Question: at which thickness of a film with (110) faces does the net spin moment per atom of Fe (bcc) reach 2.658 μB, within 0.020 μB? Calculations with PBEsol in FLEUR MaX-R8.1 are used to find out. Before these calculations, all structures had been relaxed using PBE. We can set up runs at 4, 10, 16 and 22 Å and at no other setting.

First run at 16 Å: 2.311 μB. With the value below target, the next run goes to 22 Å to see the trend. It gives 2.277 μB. Wrong direction. The next run goes to the other side, 10 Å, and gives 2.401 μB. The step helped but fell short. Next is 4 Å, with 2.651 μB. Target reached, and the search ends after four runs.